The question addressed here is which of 15 crystals that contain caesium has a mean nearest-neighbour distance of 2.379 Å, within 0.050 Å. The mean nearest-neighbour distance is calculated with PBE in VASP for one candidate at a time. Already known for each candidate is the mean atomic mass, which the following table lists.

```json
[
  {"candidate": "CsW2O6", "structure": "Fd-3m", "mean atomic mass (u)": 66.3},
  {"candidate": "CsRbClF", "structure": "P4mm", "mean atomic mass (u)": 68.2},
  {"candidate": "Cs2BiAsO4", "structure": "C2", "mean atomic mass (u)": 76.7},
  {"candidate": "CsRbK2Br2N2O16", "structure": "C222", "mean atomic mass (u)": 30.8},
  {"candidate": "Cs2TaCl6", "structure": "Fm-3m", "mean atomic mass (u)": 73.3},
  {"candidate": "Cs2SnF6", "structure": "P-3m1", "mean atomic mass (u)": 55.4},
  {"candidate": "CsLaCl4", "structure": "R-3m", "mean atomic mass (u)": 68.9},
  {"candidate": "CsSnIBr2", "structure": "P4/mmm", "mean atomic mass (u)": 107.7},
  {"candidate": "CsLiBrCl", "structure": "R3m", "mean atomic mass (u)": 63.8},
  {"candidate": "Cs2AuBiI6", "structure": "P4/mmm", "mean atomic mass (u)": 143.3},
  {"candidate": "Cs2Zn3SN2", "structure": "P6/mmm", "mean atomic mass (u)": 65.3},
  {"candidate": "CsLiCl2", "structure": "P4/nmm", "mean atomic mass (u)": 52.7},
  {"candidate": "Cs2LiLuCl6", "structure": "Fm-3m", "mean atomic mass (u)": 66.0},
  {"candidate": "CsTl3Pb4Br12", "structure": "Pm", "mean atomic mass (u)": 126.7},
  {"candidate": "Cs2SnI4Br2", "structure": "Imm2", "mean atomic mass (u)": 116.9}
]
```

Among crystals that contain caesium, a higher mean atomic mass has mostly gone together with a larger mean nearest-neighbour distance in earlier results, which provides a guide for the search. The search opens with CsW2O6, for which the mean nearest-neighbour distance comes to 2.098 Å. This falls short of the target, and the search therefore turns to a crystal with a higher mean atomic mass, namely Cs2BiAsO4 (76.7 u). Its result is 2.223 Å. The result lies below the target, so the next candidate should have a higher mean atomic mass. This is CsSnIBr2, whose mean atomic mass is 107.7 u, and it yields 3.237 Å. Across the three runs carried out, no crystal met the requirement. The guiding rule and the values already obtained indicate that the desired mean atomic mass should lie between 76.7 u and 107.7 u, and because none of the untried candidates falls inside these bounds, the search was brought to an end. The nearest value was found for Cs2BiAsO4, namely 2.223 Å.